**The strain along [010] under uniaxial stress required for a chosen volume per atom in LiYO2 (P2_1/c)**

The problem is to find the strain along [010] under uniaxial stress at which the volume per atom of LiYO2 (P2_1/c) reaches 12.66 Å³, within 0.01 Å³. Calculations with PET-OMAD-S in UPET are used to answer it. Calculations are available only at the following settings: -3.6, -2.4, -1.2 and 0 %.

Starting at 0 %, we obtain 12.73 Å³. We know from physics that stretching a crystal usually gives it more volume. With the present value too high, the appropriate next setting is -2.4 %, and the calculation there gives 12.67 Å³. This lies within the tolerance of the target, and the search ends here after two runs.